At which thickness of a film with (11-20) faces does the work function of Cu3AgPt (R3m) reach 4.607 eV, within 0.009 eV? Calculations with r2SCAN in VASP answer this. The geometry of each crystal was taken from a previous relaxation with PBE. Only the settings 4.1, 5.5, 6.8 and 8.2 Å are available for the runs, so the answer has to be one of these.

The first run, at 8.2 Å, gives 4.416 eV. Next comes 6.8 Å, which gives 4.429 eV. It is chosen because the first run, made at the extreme setting, gave a value that was too low, so only settings on the opposite side are left to try. The result improved without reaching the target. Continuing in the same direction to 5.5 Å yields 4.432 eV. Since the last step helped but fell short, the next run goes further, to 4.1 Å, and gives 4.606 eV. This is within the tolerance of the target, so the search ends here.